Calculations with PBEsol in Quantum ESPRESSO 7.5 are used to locate the strain along [110] under uniaxial stress at which the uniaxial stress of SiO2 (rutile) reaches 10.7 GPa to within 1.0 GPa. Runs are limited to -2, -1, +1 and +2 %, and no intermediate settings are available.

The first run, at +1 %, gives 5.4 GPa. So far the value is too low. It is known that more stretching needs more tensile stress. The search therefore moves to +2 %, which gives 10.2 GPa. The result is within the tolerance of the target value, so no further runs are needed.